The question is at which thickness of a film with (111) faces the mean nearest-neighbour distance of Mg3P2 (Pn-3m) reaches 2.5505 Å, within 0.0040 Å. Calculations with PBE in VASP are used to answer it. The accessible settings are limited to 3.5, 7, 10.4 and 13.9 Å.

The search begins at 3.5 Å, which yields 2.4316 Å. The first run used an extreme setting, and its value was too low. Only settings on one side therefore remain. The next run uses 7 Å. It gives 2.5251 Å. The last change brought the value closer without reaching the target. A further step to 13.9 Å gives 2.5594 Å. The target is enclosed by the runs at 7 Å and 13.9 Å. The setting 10.4 Å lies between these and is tried next. It yields 2.5484 Å. This lies within the tolerance of the target, and the search ends.